Goal: the share of Bi replaced by Sb where Bi2Se2S (R-3m)'s lattice parameter c comes to 9.797 Å, within 0.009 Å. Calculations are done with rVV10 in the unnamed code. The choice of setting is limited to 0, 25, 50, 75 and 100 %.

The calculation at 100 % comes first. It gives 9.724 Å. The first run sat at an end of the range. Its value was too low. So only the settings on one side are left. We try 50 % next and get 9.781 Å. From the last two runs, a straight line puts the target at about 36 %. The nearest setting is 25 %. There we get 9.824 Å. Settings 25 % and 50 % are neighbours. The target 9.797 Å lies between their results. Neither result is close enough. 50 % comes closest, with 9.781 Å. On a straight line between the two, the target is reached at about 41 %.